Ti2NbN3 (P-3m1): strain along [0001] under uniaxial stress required for a specified uniaxial stress

Calculations with PBE in Quantum ESPRESSO are used to find the strain along [0001] under uniaxial stress at which Ti2NbN3 (P-3m1) has a uniaxial stress of -4.78 GPa, within 0.50 GPa. Runs are available only at the following settings: -1.5, -0.75, +0.75 and +1.5 %.

At +0.75 %, the first run yields 2.53 GPa.

The current value is too high. Since more stretching needs more tensile stress, the next run uses -0.75 %, which gives -2.50 GPa.

The last two runs define a straight line that meets the target at about -1.43 %. The nearest possible setting, -1.5 %, yields -5.01 GPa.

This value is close enough to the target, and the search stops here.